# The elastic constant C33 of crystals that contain strontium: looking for a match

Calculations with MACE-MPA-0 in MACE 0.3.16 are used to identify which of 12 crystals that contain strontium reaches an elastic constant C33 of 283.8 GPa, within 10.0 GPa. The candidates are treated one at a time. The following table gives the mean nearest-neighbour distance for every candidate, taken from earlier calculations.

| candidate | structure | mean nearest-neighbour distance (Å) |
|---|---|---|
| BaSrNbO4 | I4mm | 2.22 |
| SrMnCoAs2 | I-4m2 | 2.56 |
| Sr6GaN5 | P6_3/mcm | 2.37 |
| SrHfRu2Si2 | P4mm | 2.61 |
| Sr3SnSe | P3m1 | 3.23 |
| SrIn2SbP | P6_3mc | 2.86 |
| Sr2HfPbO6 | P4/m | 2.20 |
| SrTi3O6 | P4/mmm | 2.10 |
| BaSr2Ti3O9 | P-3m1 | 2.14 |
| SrCd2As2 | P-3m1 | 2.85 |
| SrZnS2 | R-3m | 2.73 |
| SrCd2Bi2 | P-3m1 | 3.09 |

Previous results for crystals that contain strontium reveal that the mean nearest-neighbour distance and the elastic constant C33 tend to move in opposite directions, those with a larger mean nearest-neighbour distance mostly having a lower elastic constant C33. This helps to narrow the search.

The first calculation, for BaSrNbO4, yields 164.8 GPa. The last result lies below the target, which points to a crystal with a smaller mean nearest-neighbour distance. SrTi3O6, at 2.10 Å, produces 303.6 GPa. The target should lie near a mean nearest-neighbour distance of 2.12 Å, by a straight line through the last two results. BaSr2Ti3O9 has 2.14 Å, the nearest value left. The calculation gives 324.1 GPa. The outcome for BaSr2Ti3O9 runs against the rule of thumb and takes the value away from the target. Other factors besides the mean nearest-neighbour distance must play a part, and the search continues. With the value above the target, Sr2HfPbO6 is chosen for its larger mean nearest-neighbour distance of 2.20 Å. Its result is 287.4 GPa. This crystal fulfils the requirement, and no further candidates need to be examined.